Volume per atom of GaIn3Se2S2 (P3m1) as a function of biaxial strain in the (0001) plane

We search for the biaxial strain in the (0001) plane that brings the volume per atom of GaIn3Se2S2 (P3m1) to 27.00 Å³ within 0.06 Å³, using PBE+D3(BJ) in VASP 6.6.1. We can run calculations only at 0, +1.5, +3 and +4.5 %.

Starting at 0 %, the result is 26.50 Å³. The current result is too low, and stretching a crystal usually gives it more volume. The search therefore tries +1.5 % next and obtains 26.98 Å³. This lies within the tolerance around the target of 27.00 Å³, so the search stops after two runs.